**Adjusting the share of P replaced by As to bring GaIn2P3 (Imm2) to a target mean nearest-neighbour distance**

Aim: find the share of P replaced by As at which GaIn2P3 (Imm2) has a mean nearest-neighbour distance of 2.497 Å (tolerance 0.005 Å). Method: r2SCAN, run in VASP. Calculations are limited to the settings 0, 16.7, 50, 83.3 and 100 %.

The first calculation, at 16.7 %, comes out at 2.435 Å.

The value is too low, but a single run gives no direction. Tried 83.3 % next and got 2.498 Å.

Inside the tolerance, so search finished. Total: two runs.